# Finding the strain along [1-100] under uniaxial stress at which Ta2N (P-31m) reaches a set transverse strain

Using HSE06 in the unnamed code, runs at several settings of strain along [1-100] under uniaxial stress are made until the transverse strain of Ta2N (P-31m) lies within 0.070 % of 0.754 %. Runs can be done only at -2.4, -1.2, +1.2 and +2.4 %.

Starting at +2.4 %, the result is −0.618 %. The value so far is too low. Since a crystal that is stretched in one direction usually shrinks across it, the next setting is −1.2 %, which gives 0.351 %. A straight line through the last two runs reaches the target at about −2.7 %. The nearest available setting is −2.4 %, which gives 0.721 %. This is within the tolerance, so the search ends here.